### Search among crystals of space group Cm for a crystal with a set band gap

The question addressed is which of 9 crystals of space group Cm has a band gap of 2.636 eV, within 0.100 eV. The band gap is calculated one candidate at a time with PBEsol+D3(BJ) in SIESTA. Relaxation of the crystal structures was carried out earlier with PBE.

Each candidate is listed below with its mean atomic mass, which was known beforehand.

```
candidate       mean atomic mass (u)
Al3GaAs3P                      50.80
AlGa2In3N6                     49.58
Mg4ZnHg3Te6Se2                105.49
CsLiH4SO5                      21.33
Zn2Al3GaO8                     29.24
AlGa2In3P6                     58.06
Ga4P3N                         48.23
AlGa2In3As6                    80.03
AlGa2In3Sb6                   103.45
```

Earlier results for crystals of space group Cm show that those with a higher mean atomic mass mostly have a smaller band gap. This trend is used to guide the choice of candidates.

A first calculation was made for Ga4P3N, giving 0.000 eV. To bring the result up, a candidate with a lower mean atomic mass is needed. The next calculation is for CsLiH4SO5, with a mean atomic mass of 21.33 u, and gives 4.432 eV. A linear estimate from the last two results places the target near a mean atomic mass of 32.23 u. The closest remaining candidate is Zn2Al3GaO8, at 29.24 u, for which 2.229 eV was obtained. At this stage the search is considered complete, with no crystal found. The results so far, read together with the search rule, point to a mean atomic mass between 21.33 u and 29.24 u. No untried candidate is located in that range. Of all the results, the one for Zn2Al3GaO8 came closest, at 2.229 eV. The total effort amounted to three runs.